## Searching crystals of space group Immm that contain nitrogen for a given band gap

Target: a band gap of 0.53 eV, within 0.04 eV. Candidates: 8 crystals of space group Immm that contain nitrogen. Each is calculated in turn with LDA in CP2K 2026.2. Atomic positions and cells were first relaxed with PBE.

Candidates with their known mean atomic mass:

| candidate | mean atomic mass (u) |
|---|---|
| Sc3Al2N5 | 25.9 |
| Sc2GaN3 | 33.6 |
| Sc2InN3 | 41.1 |
| Ti5CN4 | 30.7 |
| Y2InN3 | 55.8 |
| Sc2AlN3 | 26.5 |
| ZrTi2N3 | 38.2 |
| YSc4N5 | 33.9 |

For crystals of space group Immm that contain nitrogen, earlier results link a higher mean atomic mass to a larger band gap in most cases, which helps pick the next candidate.

First: YSc4N5. Result: 0.00 eV. The last result is too low. A higher mean atomic mass points to Sc2InN3 (41.1 u), which gives 1.03 eV. The last two results, joined by a straight line, reach the target at a mean atomic mass of about 37.6 u. Of those left, ZrTi2N3 (38.2 u) is closest. It gives 0.00 eV. The search for 0.53 eV ends without a match. Results so far and the search rule point to a mean atomic mass between 38.2 u and 41.1 u. None of the remaining candidates lies there. Of all three runs, the one for Sc2InN3 came closest, at 1.03 eV.